### Screening crystals of space group R3m by maximum zone-centre phonon frequency without LO shift

Among 14 crystals of space group R3m, which one reaches a maximum zone-centre phonon frequency without LO shift of 861 cm⁻¹, to within 20 cm⁻¹? Candidates are calculated one by one with SevenNet-l3i5+D3(BJ) in SevenNet.

For each candidate, the table below lists the volume per atom from earlier calculations.

| candidate | volume per atom (Å³) |
|---|---|
| AlGaSbAs | 25.43 |
| ScInO3 | 13.03 |
| Al2SeS | 22.74 |
| AlSbTeSe2 | 24.89 |
| GaInSe2 | 26.91 |
| ZrSi4C5 | 11.40 |
| Al2SbP | 24.33 |
| ScZnTlO4 | 13.45 |
| ZnAlTlO4 | 12.03 |
| As2Te2Se | 24.71 |
| CsLiTaNbO6 | 13.69 |
| CeZrS2O2 | 19.16 |
| Cd2SeS | 26.97 |
| ZnSiN2 | 10.47 |

For crystals of space group R3m, earlier results suggest that a larger volume per atom mostly goes with a lower maximum zone-centre phonon frequency without LO shift, and the choice of candidates follows this.

GaInSe2 is calculated first and gives 258 cm⁻¹.

Too low, so I pick ZnAlTlO4, whose volume per atom is smaller at 12.03 Å³. Its result is 632 cm⁻¹.

Since the value is too low, a smaller volume per atom is needed. ZnSiN2 has 10.47 Å³ and gives 1046 cm⁻¹.

A linear estimate from the last two results gives a volume per atom of about 11.17 Å³. The closest remaining candidate is ZrSi4C5 (11.40 Å³). Its result is 874 cm⁻¹.

With this, the crystal that meets the target of 861 cm⁻¹ is found, and the search ends.